Using UPET 0.3.1 with PET-OMAD-S, we locate the biaxial strain in the (0001) plane at which ZrRuSi (P-62m) reaches a volume per atom of 15.465 Å³ to within 0.020 Å³. The available settings are limited to -3, -2, -1 and 0 %.

The first run, at 0 %, gives 15.558 Å³.

The current value is too high. Since stretching a crystal usually gives it more volume, the next run uses -1 % and gives 15.455 Å³. We reach the target at -1 % with 15.455 Å³, using two runs altogether.